### Finding the biaxial strain in the (001) plane at which ZrTiGe2O8 (P2) reaches a set volume per atom

This search looks for the biaxial strain in the (001) plane that gives ZrTiGe2O8 (P2) a volume per atom of 11.49 Å³, within 0.01 Å³. All runs use rigid-ion Morse in LAMMPS 22 Jul 2025. Calculations can be done for -1.5, -0.75, 0, +0.75 and +1.5 % and for no other settings.

At 0 %, the first calculation gives 11.53 Å³. The result is too high. From physics, stretching a crystal usually gives it more volume. That points to -0.75 % as the next setting. -0.75 % gives 11.49 Å³. This lies within the tolerance. The search ends.